**Search over share of Na replaced by Li for a wanted refractive index of NaCNO (R3m)**

Runs with PBE in VASP 6.6.1 were made to find the share of Na replaced by Li at which NaCNO (R3m) had a refractive index of 1.49, within 0.01. Runs were possible only at the following settings: 0, 33.3, 66.7 and 100 %.

At 0 %, the first run gave 1.46. A value that was too low came from the first run, which had used the setting at the end of the range. The search therefore continued with 33.3 % on the only side left, and this run gave 1.49. This value was accepted as within the tolerance, which ended the search.